### Picking one of the films with (11-20) faces by its surface energy

Here is our question. Which of 13 films with (11-20) faces has a surface energy of 0.827 J/m², within 0.020 J/m²? We calculate the surface energy for one candidate at a time, using Stillinger-Weber in LAMMPS 22 Jul 2025. Here is a table of the mean nearest-neighbour distance for all candidates. The values come from earlier calculations.

| candidate | crystal structure | film | mean nearest-neighbour distance (Å) |
|---|---|---|---|
| Cd5Se2S3(11-20) | R3m | 8.5 Å | 2.544 |
| Zn4CdS5(11-20) | R3m | 7.7 Å | 2.353 |
| Zn2TeSe(11-20) | R3m | 8.4 Å | 2.507 |
| CdZnS2(11-20) | R3m | 5.9 Å | 2.386 |
| Zn5TeSe2S2(11-20) | R3m | 8.1 Å | 2.415 |
| Hg2TeSe(11-20) | R3m | 11.2 Å | 2.675 |
| Zn5Se2S3(11-20) | R3m | 7.9 Å | 2.369 |
| Cd2HgTe2Se(11-20) | P3m1 | 9.0 Å | 2.710 |
| Zn4CdSe5(11-20) | R3m | 8.2 Å | 2.467 |
| Zn5Se4S(11-20) | R3m | 8.0 Å | 2.422 |
| GaN(11-20) | wurtzite | 11.1 Å | 1.954 |
| CdS(11-20) | wurtzite | 10.3 Å | 2.526 |
| HgCdTe2(11-20) | R3m | 9.4 Å | 2.799 |

Earlier results for films with (11-20) faces show a trend. Those with a larger mean nearest-neighbour distance mostly have a lower surface energy. We use this to guide our choice.

Our first choice is CdS(11-20). For it we obtain 0.919 J/m².

This result is too high. So we pick a crystal with a larger mean nearest-neighbour distance. We choose Cd5Se2S3(11-20), whose mean nearest-neighbour distance is 2.544 Å. It gives 0.851 J/m².

The value lies above the target. The next candidate should have a larger mean nearest-neighbour distance. Hg2TeSe(11-20) has 2.675 Å, and it gives 0.451 J/m².

After three runs, the search has not found the crystal it was looking for. The search rule and the results so far both point to a mean nearest-neighbour distance between 2.544 Å and 2.675 Å. We checked the remaining candidates against this range. None of them falls inside it. For comparison, the closest result was 0.851 J/m², for Cd5Se2S3(11-20).